At which strain along [001] under uniaxial stress does the minimum direct gap of GaInAsP (Cm) come to 0.36 eV, within 0.01 eV? This is determined from r2SCAN calculations carried out in VASP 6.6.1. Calculations can be carried out only at 0, +1, +2 and +3 %.

The first run, at 0 %, gives 0.55 eV. The search began at an extreme of the available settings. The value obtained there was too high, which leaves only settings on one side. Of these, +2 % is taken next and gives 0.42 eV. A linear estimate from the last two runs gives about +2.9 %. Since +3 % is the nearest available setting, it is used next, yielding 0.36 eV. With this result inside the tolerance, the search ends.